### Step by step: choosing the share of As replaced by Sb for a wanted formation energy in Al3Ga5As5N3 (P3m1)

Here we want to know what share of As replaced by Sb brings the formation energy of Al3Ga5As5N3 (P3m1) to -0.12 eV/atom, within a tolerance of 0.02 eV/atom. Each step is a calculation with LDA using VASP. You cannot pick any value you like here. Runs are possible at 0, 20, 60, 80 and 100 %, and at no other settings.

The first calculation, at 20 %, gives -0.25 eV/atom. The value is too low. To learn which way to move, we need a second point, so we run at 60 % and get -0.12 eV/atom. Since this lies within the tolerance, no further runs are needed.